At which thickness of a film with (10-10) faces does the electron affinity of CdS (wurtzite) come to 3.5 eV, to within 0.1 eV? This question is addressed through HSE06@PBE calculations carried out in GPAW. The geometries were not relaxed in the present calculations. They had been relaxed earlier with r2SCAN. Runs are possible at 3.6, 7.1, 10.7 and 14.3 Å and at no other settings.

The initial run was made at 7.1 Å and produced 4.1 eV. The result lies above the target. Since one run alone does not indicate the direction of change, a further calculation was performed at 3.6 Å. It gave 3.5 eV. The run at 3.6 Å, with 3.5 eV, satisfies the target of 3.5 eV. In total, two runs were made.